**Finding the pressure that gives NbC (rock salt) its target Debye temperature**

We want the pressure at which the Debye temperature of NbC (rock salt) comes to 789.24 K, give or take 1.00 K. Calculations with PBEsol in VASP should tell us. For this study, runs are limited to 0, 2.5, 5 and 7.5 GPa, with nothing in between.

First up is 0 GPa, giving 770.08 K. Too low at the very first setting, which was already at the edge of the range. So the search can only continue on one side, and 2.5 GPa is the next stop. It returns 776.73 K.

From the last two runs, a linear estimate lands at about 7.2 GPa. The closest setting we can use is 7.5 GPa. Result: 789.41 K. Close enough to the target of 789.24 K, so we are done after three runs.